The question here is which of 10 crystals that contain germanium has a volume per atom of 11.425 Å³, within 0.800 Å³. The volume per atom was calculated with r2SCAN in the unnamed code, for one candidate at a time.

The following table gives the known mean atomic mass of each candidate.

```
candidate   structure  mean atomic mass (u)
MgGeN2            R3m                  31.2
Si5GeC4          P3m1                  26.1
ZrGeTe4        Cmc2_1                 112.4
GaNi9Ge2        P-3m1                  61.9
Ge2SnN4            Pm                  45.7
GeSnPb2         P-6m2                 151.4
Si5Ge7Sn2        Imm2                  63.3
SiGe4SnPb2        I-4                 106.5
In2GeTe2S2      I-4m2                  88.8
NiPd2PtGe4         Pm                  94.6
```

In earlier results for crystals that contain germanium, the mean atomic mass and the volume per atom mostly rise together, so that a higher mean atomic mass goes with a larger volume per atom. We use this to pick candidates.

We started with Si5Ge7Sn2, which gives 23.220 Å³.

The value lies above the target. A crystal with a lower mean atomic mass is therefore next: MgGeN2, whose mean atomic mass is 31.2 u. It gives 11.924 Å³.

This crystal satisfies the target of 11.425 Å³, which ends the search.